Objective: find the biaxial strain in the (0001) plane at which the density of Mg3Ir (P6_3/mmc) reaches 5.62 g/cm³, within 0.02 g/cm³. Method: PET-OMat-S calculations in UPET. Only the settings 0, +1.5, +3 and +4.5 % can be run.

A first calculation at 0 % returns 5.86 g/cm³.

The current value is too high. Since stretching a crystal usually lowers its density, the next run uses +1.5 %. It gives 5.74 g/cm³.

By a linear estimate, the target lies at about +3.0 %. Running at the nearest available setting, +3 %, gives 5.61 g/cm³.

This satisfies the tolerance, so no further runs are needed. Total: three runs.

The table below lists every run described above, in order of execution.

<table>
<tr><th>strain (%)</th><th>density (g/cm³)</th></tr>
<tr><td>0</td><td>5.86</td></tr>
<tr><td>1.5</td><td>5.74</td></tr>
<tr><td>3</td><td>5.61</td></tr>
</table>